The question is which of 9 crystals of space group Amm2 has a formation energy of -1.7850 eV/atom, to within 0.0900 eV/atom. Candidates are calculated one after the other with PBE in VASP 6.6.1.

The table below lists the candidates together with their mean atomic mass, which is already known.

```
candidate    mean atomic mass (u)
Hf3Zn4W3                   134.85
NbGeO3                      42.71
Ta2NbBiO10                  58.84
K4Bi2O5                     59.49
FeCu2Sn                     75.41
Y2Zr3Al3                    66.55
La2TiFeO6                   47.75
Ti3Ni2RuAs3                 65.20
Co3PtSi2Ge2                 71.66
```

Earlier results for crystals of space group Amm2 show that a higher mean atomic mass mostly goes with a higher formation energy. This trend guides the choice of candidates. The first candidate is Co3PtSi2Ge2. Its formation energy comes out as -0.2625 eV/atom. Since the result is too high, a candidate with a lower mean atomic mass is chosen. NbGeO3 has a mean atomic mass of 42.71 u and gives -1.8346 eV/atom. This crystal is therefore the one sought, and the search ends.